Biaxial strain in the (001) plane as a means of setting the Fermi velocity of TiMo (Cmmm)

Calculations with LDA in VASP 6.6.1 are used to locate the biaxial strain in the (001) plane at which the Fermi velocity of TiMo (Cmmm) reaches 4.82 ×10⁵ m/s to within 0.02 ×10⁵ m/s. Runs are limited to -1.5, -0.75, 0, +0.75 and +1.5 %, and no intermediate settings are available.

The initial calculation at -0.75 % yields 4.94 ×10⁵ m/s.

This is too high, and a single run does not show which way to go, so a second run is made at -1.5 %. It gives 4.82 ×10⁵ m/s. This lies within the tolerance, and the search is complete after two runs in total.